Among 13 crystals that contain hafnium, one with a Debye temperature of 526.50 K, within 10.00 K, is sought. Calculations with PBEsol in the unnamed plane-wave code are run one candidate at a time. We start from known values of the volume per atom. Earlier calculations give them for all candidates, as listed below.

| candidate | volume per atom (Å³) |
|---|---|
| HfTaN (P4/nmm) | 14.168 |
| ZrHfNb2N4 (I-4m2) | 11.038 |
| HfGe2SnO8 (I-4) | 10.345 |
| Hf3Si3N8 (P-6) | 13.393 |
| Zr2HfSi3N8 (P1) | 11.605 |
| ZrHfMo2N4 (P2/m) | 10.775 |
| ZrHfS4 (P2_1/m) | 19.480 |
| Zr2HfTaN4 (P-6m2) | 11.303 |
| Zr2HfAlN (Cmcm) | 16.861 |
| HfZn3Al2Ga (C2/m) | 17.540 |
| HfTiCO (P4/mmm) | 10.750 |
| ZrHfTi2N4 (P4/mmm) | 10.586 |
| ZrHfTiN3 (P3m1) | 10.858 |

Among crystals that contain hafnium, a larger volume per atom mostly goes with a lower Debye temperature. This follows from earlier results and guides the search.

For Zr2HfAlN, the first candidate, the calculated Debye temperature is 446.57 K. Since the value is too low, we move to a smaller volume per atom. The candidate is HfTaN (14.168 Å³), which gives 332.48 K. For HfTaN, the value moved away from the target. The rule of thumb fails here, and the volume per atom alone does not decide the result. The search continues. Since the value is too low, we move to a smaller volume per atom. The candidate is ZrHfTi2N4 (10.586 Å³), which gives 703.40 K. By a linear estimate, the target needs a volume per atom of about 12.294 Å³. Among the remaining crystals, Zr2HfSi3N8 is closest at 11.605 Å³. Its result is 524.82 K. This crystal meets the target. The search took four runs.